I looked for the biaxial strain in the (0001) plane that brings the volume per atom of La2Ru6SiGe3 (P-6m2) to 16.46 Å³, within 0.03 Å³, using PBEsol in VASP 6.6.1. For reference, the setup only allows runs at -3.6, -2.4, -1.2 and 0 %.

First run: -3.6 %, giving 16.28 Å³. The value so far is too low. Since stretching a crystal usually gives it more volume, the next setting to try is -2.4 %, which gave 16.47 Å³. That's within the tolerance, so the search is done.